Target: a lattice parameter c of 6.674 Å for Zr3Si3N8 (R3), within 0.002 Å. Setting to vary: share of Zr replaced by Hf. Each value is calculated with PBEsol in VASP. Runs are possible only at 0, 33.3, 66.7 and 100 %.

At 33.3 %, the first run gives 6.690 Å. The value is too high. We do not yet know the direction, so we try 100 %. This gives 6.667 Å. From the last two runs, a linear estimate gives about 80 %. The closest setting we can use is 66.7 %. This gives 6.678 Å. We stop here with no setting found. The results for 66.7 % and 100 % lie on either side of 6.674 Å, and no setting lies between them. Both miss the tolerance. The closest result is 6.678 Å, from 66.7 %. The target would be reached at about 79 % on a straight line.

The table sums up the runs. The rows follow the order of calculation.

| share replaced (%) | c (Å) |
|---|---|
| 33.3 | 6.690 |
| 100 | 6.667 |
| 66.7 | 6.678 |